The question addressed is which of 13 crystals that contain germanium reaches a minimum direct gap of 3.012 eV, within 0.200 eV. The minimum direct gap is obtained candidate by candidate from HSE06 calculations in VASP 6.6.1. Structural relaxation was carried out beforehand with a different method, r2SCAN. The candidates are listed below together with their mean atomic mass, which is known beforehand.

```
candidate,structure,mean atomic mass (u)
TiSi2GeO8,Immm,25
GeSe,rock salt,76
Si2Ge3Sn,Pmn2_1,65
ZrTiGe2O8,Immm,34
SiGe5,I-4m2,65
ZrSi5Ge6,Cm,56
Si10GeSn5,P2,59
BeGeN2,I-42d,27
CsGeBr3,cubic perovskite,89
TiGe2SnO6,Fm-3m,41
GeSnO4,Pmmm,43
TiSiGeO6,P2,27
ZrGe2O6,Immm,37
```

In earlier results for crystals that contain germanium, the crystals with a higher mean atomic mass mostly have a smaller minimum direct gap. The search makes use of this.

Starting with GeSnO4, one obtains a minimum direct gap of 2.743 eV.

The value is below the target. A lower mean atomic mass is therefore sought, and TiGe2SnO6 (41 u) is calculated next, giving 3.130 eV.

This result matches the target within the tolerance, so the crystal is the one being looked for. The search required two runs.